## Search among crystals of four elements for a specified value of the minimum direct gap

Which of 14 crystals of four elements has a minimum direct gap of 2.57 eV, to within 0.10 eV, is determined by calculating one candidate after another with LDA in GPAW. The crystal structures were relaxed beforehand with PBEsol. The candidates are listed below together with their mean atomic masses, which are known in advance.

| candidate | mean atomic mass (u) |
|---|---|
| LiZnPS4 (I-4) | 33 |
| TiCu2HgS4 (I-42m) | 63 |
| Cs2LaAgCl6 (Fm-3m) | 73 |
| TlBiTeSe (R3m) | 155 |
| SiGe2PbO8 (P3m1) | 42 |
| MgZn2CdO4 (Amm2) | 41 |
| YAlGa2N4 (P-42m) | 39 |
| ZrHf2GeO8 (P2/m) | 54 |
| AuBiP2O7 (C2) | 53 |
| MgZnHg2Te4 (Pmm2) | 125 |
| Al3GaAs2P2 (Pm) | 45 |
| MgCdTeS (P3m1) | 74 |
| ZnAlGaO4 (Imma) | 32 |
| ZrTiGe2O6 (I4mm) | 38 |

For crystals of four elements, a higher mean atomic mass has been found in earlier results to go mostly with a smaller minimum direct gap, and the selection was guided accordingly.

The first candidate is MgZnHg2Te4, for which a minimum direct gap of 0.15 eV is obtained. With the result below the target, ZrHf2GeO8 is selected next for its lower mean atomic mass of 54 u. This yields 2.48 eV. With 2.48 eV, the value for ZrHf2GeO8 lies within the tolerance of the target of 2.57 eV, and the search is concluded.